# Searching antimony-doped crystals for a target change in volume per atom

This search asks which of 12 antimony-doped crystals reaches a change in volume per atom of 2.295 %, within 0.100 %. The change in volume per atom is computed for a single candidate at each step, with PET-OMAD-S in UPET 0.3.1.

For each candidate, the distance to the site's neighbours is known from earlier calculations and appears below.

| candidate | crystal structure | defect | mean distance to neighbours (Å) |
|---|---|---|---|
| SiGe | Pmm2 | Sb-doped, cell of 24 atoms | 2.6026 |
| Mg2Si2AsP3 | C2 | Sb-doped, cell of 64 atoms | 2.6332 |
| Ta3CN2 | P-6m2 | Sb-doped, cell of 24 atoms | 2.3792 |
| HfTiSi2 | P2_1/m | Sb-doped, cell of 32 atoms | 2.7438 |
| Si7Ge3Sn2 | P3m1 | Sb-doped, cell of 36 atoms | 2.5736 |
| Ga4AsP3 | P-43m | Sb-doped, cell of 32 atoms | 2.5581 |
| KBi2 | cubic Laves | Sb-doped, cell of 24 atoms | 3.3031 |
| Si | diamond | Sb-doped, cell of 32 atoms | 2.5673 |
| Si7Ge | R3 | Sb-doped, cell of 32 atoms | 2.6132 |
| Pb4TeSe3 | Cmmm | Sb-doped, cell of 32 atoms | 3.0801 |
| SiGe3 | P6_3mc | Sb-doped, cell of 32 atoms | 2.6261 |
| ZnO | rock salt | Sb-doped, cell of 54 atoms | 2.2577 |

Earlier results give us a hint for antimony-doped crystals. Those whose distance to the site's neighbours is larger mostly have a change in volume per atom that is smaller, so we pick candidates with that in mind.

First up is Sb-doped KBi2. Its change in volume per atom is −0.706 %.

We need to go up, so we try a smaller distance to the site's neighbours: Sb-doped Si at 2.5673 Å, which gives 1.698 %.

Drawing a straight line through the two latest results suggests a distance to the site's neighbours of about 2.3846 Å. The closest remaining candidate is Sb-doped Ta3CN2 (2.3792 Å), which gives 2.272 %.

Sb-doped Ta3CN2 meets the target with 2.272 %, after three runs.